Biaxial strain in the (0001) plane and the density of SiGe3 (P3m1)

The task is to find the biaxial strain in the (0001) plane that brings the density of SiGe3 (P3m1) to 4.879 g/cm³. A deviation of up to 0.020 g/cm³ is accepted. We use Tersoff in LAMMPS. Only the settings -4.5, -3, -1.5 and 0 % are available for runs.

At 0 %, the first run yields 4.655 g/cm³.

The value so far is too low. It is known that stretching a crystal usually lowers its density. The next run therefore used -3 % and gave 4.879 g/cm³.

This meets the target of 4.879 g/cm³ within the tolerance. The search ends after two runs.